We want the biaxial strain in the (001) plane at which MnCo2Si (Heusler) has an in-plane stress of 3.9 GPa, to within 0.8 GPa. The runs below use PBEsol in the unnamed code. For this question, the choice is limited to -2.4, -1.2, +1.2 and +2.4 %, since those are the only settings at which runs are possible.

Starting at +2.4 %, we obtain 7.6 GPa.

At this point the result is too high. It is known that more stretching needs more tensile stress. Following that, the next run uses +1.2 %, and the value there is 3.9 GPa. This falls inside the tolerance, so no further runs are needed. In total the search took two runs.